**Biaxial strain in the (11-20) plane needed to reach a target density in PtRu (WC type)**

For PtRu (WC type), the question is which biaxial strain in the (11-20) plane gives a density of 17.15 g/cm³, within 0.04 g/cm³. Calculations with r2SCAN, run in GPAW, are used to answer it. Keep in mind that runs exist only for -3, -1.5, 0, +1.5 and +3 %, so the answer must be one of these settings.

A first calculation at 0 % yields 16.94 g/cm³. Because stretching a crystal usually lowers its density, a result that is too low tells us which side to search on. The next run uses -3 % and gives 17.27 g/cm³.

A straight line through the last two runs reaches the target at about -1.9 %. The nearest available setting is -1.5 %, which gives 17.15 g/cm³. Since this lies within the tolerance, the search is finished.